**Tuning the band gap of ScInN2 (Cm) through the strain along [010] under uniaxial stress**

The strain along [010] under uniaxial stress is varied until the band gap of ScInN2 (Cm) lies within 0.01 eV of 1.43 eV. The band gap is obtained with PBE in VASP 6.6.1. Only the settings -2.25, -1.5, -0.75 and 0 % are available for calculation.

A first calculation at -2.25 % gives 1.32 eV.

At the starting setting, which lies at one end of the range, the value came out too low. All remaining candidates lie on one side of this setting. Of these, -1.5 % was run next. Its result is 1.38 eV.

Drawing a straight line through the last two runs gives about -0.87 %. At -0.75 %, the nearest available setting, the result is 1.43 eV.

This result matches the target of 1.43 eV within the tolerance. The search ends here, after three runs.

The table below lists all runs described above in the order in which they were made.

| strain (%) | band gap (eV) |
|---|---|
| -2.25 | 1.32 |
| -1.5 | 1.38 |
| -0.75 | 1.43 |